### Control of the density of ZrTiPb2O6 (R3m) by strain along [0001] under uniaxial stress

The question was at which strain along [0001] under uniaxial stress the density of ZrTiPb2O6 (R3m) comes to 8.180 g/cm³, within 0.006 g/cm³. We answered it with PBEsol calculations in VASP. Only the settings -3, -2, -1 and 0 % can be computed.

The starting point was −1 %, which gave 8.140 g/cm³. So far the result is too low. It is known that stretching a crystal usually lowers its density. The search therefore moves to −2 %. There the value is 8.183 g/cm³. This meets the tolerance. In total, the search required two runs. From interpolation between the runs, exactly 8.180 g/cm³ corresponds to about −1.93 %.